## Finding the biaxial strain in the (001) plane at which Ga2BAs2P (Imm2) has a given band gap

We want the band gap of Ga2BAs2P (Imm2) to be 0.85 eV, within 0.01 eV. The question is which biaxial strain in the (001) plane gives this. Calculations with TASK in VASP 6.6.1 answer it. All structures were first relaxed. This was done with HSE06. Only the following settings can be computed: 0, +1, +2 and +3 %.

Start with +3 %. The calculation returns 0.76 eV. Since the first run sits at the end of the range and gives a value that is too low, only one direction is open. We try +1 %. This gives 0.82 eV.

A straight line through the last two runs reaches the target at about 0.0 %. The nearest setting available is 0 %. It gives 0.86 eV. That is within the tolerance, and no further run is needed.